### A screen of crystals of space group I-42d for a chosen band gap

We search 16 crystals of space group I-42d for one with a band gap of 6.935 eV to within 0.300 eV. Candidates are calculated one after another using LDA in SIESTA. The table below lists the volume per atom of the candidates, as obtained in earlier calculations.

| candidate | volume per atom (Å³) |
|---|---|
| MgZnO2 | 11.57 |
| ZnSnAs2 | 24.56 |
| ScCuSe2 | 23.19 |
| LiBO2 | 6.95 |
| NaBO2 | 8.21 |
| Ga2BiP | 24.81 |
| LiGaTe2 | 28.70 |
| RbInS2 | 28.06 |
| SiSnAs2 | 23.22 |
| Ga2AsP | 21.13 |
| InCuSe2 | 23.96 |
| AlAuS2 | 20.21 |
| SnS2 | 25.34 |
| CO2 | 7.37 |
| Al2CO | 11.02 |
| ZnSnP2 | 21.97 |

In crystals of space group I-42d, as earlier results show, those with a larger volume per atom mostly have a smaller band gap. The search is directed accordingly.

For AlAuS2, the first candidate, the band gap comes out as 1.049 eV. The result lies below the target. Moving to a smaller volume per atom, we calculate LiBO2 (volume per atom 6.95 Å³) and find 7.119 eV. This crystal is therefore the one that was sought, and the search ends after two runs.